Calculations with r2SCAN in GPAW were used to find the pressure at which Si5Ge2Sn (P3m1) has a lattice parameter c of 13.020 Å, within 0.010 Å. The accessible settings are restricted to 0, 2, 4 and 6 GPa.

The first run, at 0 GPa, gave 13.123 Å. So far the result is too high. It is known that pressure usually shortens the lattice parameters. The search therefore moves to 4 GPa. There the value is 12.937 Å. From the last two runs, a linear estimate puts the target at about 2.2 GPa. The run at the nearest setting, 2 GPa, yielded 13.025 Å. This lies within the tolerance of the target value. No further runs are needed.